The task is to find, among 9 crystals that contain bromine, one whose formation energy is -1.34 eV/atom to within 0.04 eV/atom. Each candidate is calculated in turn with PET-OMAD-S in UPET.

For each candidate, the volume per atom is known from previous calculations. We list these values first.

```
candidate             structure  volume per atom (Å³)
Rb4I3Br                   Pm-3m                  46.6
RbAg3Br4                  Pm-3m                  26.7
CsCdBr3        cubic perovskite                  33.0
K2PdBr4                  P4/mmm                  33.1
CsRbGeI3Br3                  C2                  36.2
CsCaIBr2                 P4/mmm                  38.8
Cs2InAgBr3Cl3              Cmcm                  30.5
Zn6P3I2Br                  P31m                  24.5
CsHgBr3        cubic perovskite                  33.9
```

Among crystals that contain bromine, a larger volume per atom has mostly gone with a lower formation energy in earlier results. This tells us where to look first. For CsCaIBr2, our first candidate, the calculation gives -1.98 eV/atom. To bring the result up, we pick a crystal with a smaller volume per atom, namely Cs2InAgBr3Cl3 at 30.5 Å³. The calculation gives -1.34 eV/atom. This crystal is the one we were looking for, since its result lies within the tolerance of the target.